**Finding the biaxial strain in its plane that gives WMoTe4 (single layer) a chosen mean nearest-neighbour distance**

The task is to find the biaxial strain in its plane at which WMoTe4 (single layer) has a mean nearest-neighbour distance of 2.75 Å, to within 0.01 Å. The calculations use Stillinger-Weber in LAMMPS. Only the following settings are available for runs: -1.2, 0, +1.2 and +2.4 %.

A first calculation at 0 % yields 2.73 Å.

At this stage the value is too low. Physics helps with the next step: stretching a crystal usually moves its atoms apart. We therefore choose +1.2 %, which gives 2.75 Å. We have reached the target of 2.75 Å within the tolerance, which ends the search.